Goal: find, among 12 point defects in crystals that contain silicon, a crystal whose maximum gap near the Fermi level is within 0.1 eV of 4.9 eV. The maximum gap near the Fermi level of each candidate is calculated separately with LDA in VASP. For each candidate, the distance to the site's neighbours is known from earlier calculations:

| candidate | crystal structure | defect | mean distance to neighbours (Å) |
|---|---|---|---|
| TiSiO4 | Cmmm | Ga-doped, cell of 24 atoms | 1.952 |
| Si7Ge | R3m | P-doped, cell of 32 atoms | 2.335 |
| SiGeSn2O8 | C2/m | Sb-doped, cell of 36 atoms | 2.021 |
| NiSi3P4 | I-42m | Al-doped, cell of 32 atoms | 2.332 |
| Si9Ge3N16 | P1 | O-doped, cell of 28 atoms | 1.814 |
| SiGe | P3m1 | Sb-doped, cell of 24 atoms | 2.593 |
| SiC | P3m1 | N-doped, cell of 40 atoms | 1.910 |
| Ag2SiTeO6 | R3 | Bi-doped, cell of 40 atoms | 2.304 |
| Si3Ge3N8 | Pm | Al-doped, cell of 28 atoms | 1.819 |
| Zn4Si3GeN8 | P-4 | Mg-doped, cell of 32 atoms | 2.029 |
| SiO2 | rutile | 6.25% N | 1.790 |
| TiSi3C4 | P3m1 | N-doped, cell of 32 atoms | 1.942 |

The search draws on a trend seen earlier for point defects in crystals that contain silicon: a larger distance to the site's neighbours mostly comes with a smaller maximum gap near the Fermi level. First, Al-doped NiSi3P4 is calculated. Its maximum gap near the Fermi level is 0.2 eV. Since the value is below the target, the next candidate has a smaller distance to the site's neighbours: SiO2 with 6.25% N at 1.790 Å, giving 4.9 eV. SiO2 with 6.25% N meets the target with 4.9 eV, after two runs.